# Finding the right biaxial strain in the (001) plane for a chosen volume per atom in Cu2ZnSnS4 (I-4)

We look for the biaxial strain in the (001) plane that gives Cu2ZnSnS4 (I-4) a volume per atom of 20.335 Å³, within 0.020 Å³. Each run is a PET-OMat-S calculation in UPET. Runs were possible at a fixed set of settings only. These were 0, +1, +2 and +3 %.

A first calculation at +1 % gives 20.494 Å³. The current value is too high. Here the physics helps, since stretching a crystal usually gives it more volume. The next setting is therefore 0 %. It gives 20.343 Å³. The target is reached, and the search ends after two runs.